Here the question is which of 10 crystals that contain lithium reaches a mean nearest-neighbour distance of 2.789 Å within 0.040 Å, answered by calculating one candidate at a time with PET-OMat-S in UPET.

For each candidate, the known mean atomic mass is given in the following table.

| candidate | mean atomic mass (u) |
|---|---|
| LiPF6 (R-3) | 19 |
| LiNiAgTe2 (C2/m) | 86 |
| LiMgPdSn (P4_222) | 64 |
| LiCuB2C2 (P-3m1) | 19 |
| Li2Ta3NbAg2O12 (R3) | 53 |
| LiGe2BiP4 (I-4) | 61 |
| Li2AlAg (Heusler) | 37 |
| Li2AlCuAs2 (R3m) | 42 |
| Li3NiC4 (Immm) | 16 |
| Li2CuPb (F-43m) | 71 |

In earlier results for crystals that contain lithium, a higher mean atomic mass usually came with a larger mean nearest-neighbour distance. Candidates were selected with this in mind.

To begin, LiCuB2C2 is taken, giving a mean nearest-neighbour distance of 1.858 Å. Since the value falls short, a candidate with a higher mean atomic mass comes next. That is Li2CuPb (71 u), which gives 2.794 Å. This matches 2.789 Å within the tolerance, and the search ends with this crystal.